The target is a band gap of 1.53 eV, within 0.20 eV. The candidates are 15 crystals of space group R-3m that contain oxygen. Each run uses G0W0@PBE in VASP 6.6.1 on one candidate. A prior relaxation with PBEsol provided the structures for these calculations.

The following table gives the mean atomic mass of each candidate, known beforehand.

```
candidate  mean atomic mass (u)
CuScO2                    35.12
NaCoO2                    28.48
NaRhO2                    39.47
LiAlO2                    16.48
KCoO2                     32.51
Cu3AgO2                   55.08
K2Sn2O3                   51.94
ZrHfO4                    55.62
Cs2O                      93.94
ZrTiO4                    33.85
MgCdO2                    42.18
MgZnO2                    30.42
NaCu3O2                   40.94
LiRhO2                    35.46
NaScO2                    24.99
```

For crystals of space group R-3m that contain oxygen, earlier results link mean atomic mass and band gap. A higher value of one mostly comes with a lower value of the other. The choice of candidates follows this.

1. Candidate 1 is LiAlO2, with a band gap of 9.27 eV.
2. This result is too high. A crystal with a higher mean atomic mass is therefore next. This is Cs2O, with a mean atomic mass of 93.94 u. It gives 1.66 eV.

The target of 1.53 eV is reached within the tolerance. This crystal is the answer, found after two runs.